## Which biaxial strain in the (0001) plane gives LaYO3 (P3m1) the wanted minimum direct gap

The aim is to find the biaxial strain in the (0001) plane at which the minimum direct gap of LaYO3 (P3m1) comes to 4.370 eV, within 0.010 eV, using PW91 calculations in FLEUR MaX-R8.1. All calculations start from structures relaxed with PBE. The accessible settings are limited to -1.2, 0, +1.2 and +2.4 %, and no intermediate values can be run.

A first run at 0 % yields 4.425 eV. This is too high, and one run does not show which way to go, so a second run is made at -1.2 %. It gives 4.471 eV. Drawing a straight line through the last two results points to about +1.4 %. At +1.2 %, the nearest setting available, the result is 4.365 eV. This meets the target of 4.370 eV within the tolerance, and no further runs are needed after three runs.

Listed in the following table are all runs, in the order they were made.

```
strain (%)  minimum direct gap (eV)
0                             4.425
-1.2                          4.471
1.2                           4.365
```